## Finding a crystal with a given longitudinal speed of sound among crystals of space group P4/mmm that contain oxygen

This search runs through 10 crystals of space group P4/mmm that contain oxygen, one calculation at a time, until one has a longitudinal speed of sound of 6.4 km/s, within 0.1 km/s. All calculations use MACE-MPA-0 in MACE. To guide the choice, the table below gives the mean atomic mass of each candidate, which is known in advance.

```
candidate   mean atomic mass (u)
Ba3Zr2TiO9                    52
Ca2Cr2O5                      29
NaLaTi2O6                     35
Ba2RuPbO6                     68
BaCaSn2O6                     51
LiSn2BiO6                     55
LaTi2AgO6                     44
BaGe2PbO6                     59
MgTiAl2O6                     22
Ba3ZrNb2O9                    56
```

In earlier results for crystals of space group P4/mmm that contain oxygen, the mean atomic mass and the longitudinal speed of sound have mostly moved in opposite directions, so that a higher mean atomic mass meant a lower longitudinal speed of sound. The search follows this trend.

The calculation for LaTi2AgO6, the first candidate, gives 7.1 km/s. The last result lies above the target, which calls for a higher mean atomic mass. The candidate BaCaSn2O6, at 51 u, yields 6.4 km/s. The value now falls within the accepted range around the target, so this is the crystal the search was after.